We want to know at which strain along [100] under uniaxial stress the maximum zone-centre vibration frequency of MgVO2 (C2/m) comes to 563.1 cm⁻¹, allowing a deviation of 0.8 cm⁻¹. Calculations with PBEsol in the unnamed plane-wave code give the answer. The runs can only be made at the following settings: -1, 0, +1 and +2 %.

We start at -1 %. This gives 568.5 cm⁻¹.

The first run used a setting at one end of the range, and its value came out too high. Only settings on one side remain, so the next run uses +1 %. It gives 557.4 cm⁻¹.

A straight line through the last two runs reaches the target at about 0.0 %. The nearest available setting is 0 %, which gives 562.9 cm⁻¹.

That is close enough to 563.1 cm⁻¹, and no further runs are needed.